The question is which pressure brings the mean nearest-neighbour distance of ZnSe (zinc blende) to 2.485 Å, within 0.001 Å. Calculations with PET-OMat-S in UPET 0.3.1 answer it. The set of possible settings is limited to 0, 0.5, 1 and 1.5 GPa.

Starting at 1 GPa yields 2.471 Å. The value so far is too low. It is known that pressure usually brings the atoms closer together. This points to 0 GPa. The run there gave 2.485 Å. This is close enough to 2.485 Å. The search is complete.